**Selecting the biaxial strain in the (100) plane for a given maximum zone-centre phonon frequency without LO shift in AgAu (P4/mmm)**

This section seeks the biaxial strain in the (100) plane for which AgAu (P4/mmm) attains a maximum zone-centre phonon frequency without LO shift of 141.0 cm⁻¹, allowing a deviation of 0.6 cm⁻¹. The maximum zone-centre phonon frequency without LO shift is calculated with PBE using VASP. Runs were possible at -0.5, 0, +0.5 and +1 % only, and the discussion below is confined to these settings.

The search begins at 0 %, where the result is 145.6 cm⁻¹. As the value exceeds the target and the direction of change is not yet known, a second run is carried out at +0.5 %. It gives 142.7 cm⁻¹. Drawing a straight line through the two most recent results, the target would be met at approximately +0.79 %. The calculation is therefore made at +1 %, the nearest available setting, and gives 139.7 cm⁻¹. Although the target of 141.0 cm⁻¹ falls between the results obtained for +0.5 % and +1 %, which are neighbouring settings, neither result lies within the tolerance. Of the two, +1 % comes closest, giving 139.7 cm⁻¹. A straight line drawn between the two results would meet the target at roughly +0.78 %.